The aim is to find, among 12 crystals that contain chromium, a crystal whose maximum atomic spin moment is 2.3 μB within 0.1 μB. Each candidate is calculated in turn with PBE in GPAW 26.7.0. The following values of volume per atom for the candidates come from earlier calculations.

```
candidate,volume per atom (Å³)
Sr2CrO4 (I4/mmm),13.199
TiCrN2 (P4/mmm),9.267
Li2CrTe2 (P-4m2),26.445
TaCrSe4 (Cmmm),22.605
Cr3Fe3Bi2 (P-6m2),15.986
CrAgWS4 (P2/m),20.512
Cr2CN (P4/mmm),8.685
CrAgSe2 (R3m),21.426
TiCrFe2S4 (P2/m),14.579
Cr3Co3Bi2 (P-6m2),15.243
CrAuS2 (P-3m1),17.442
Ta2CrN3 (Immm),10.240
```

Earlier results for crystals that contain chromium link volume per atom and maximum atomic spin moment: where the volume per atom is larger, the maximum atomic spin moment is mostly larger. This rule guides the search.

Ta2CrN3 comes first. Its maximum atomic spin moment is 2.5 μB.

That lies above the target. Choosing a smaller volume per atom leads to Cr2CN, at 8.685 Å³, which gives 2.0 μB.

By a straight line through the last two results, the target lies at a volume per atom of roughly 9.618 Å³. Next is TiCrN2 (9.267 Å³), with a result of 2.3 μB.

This crystal is the one that was looked for, so the search ends here.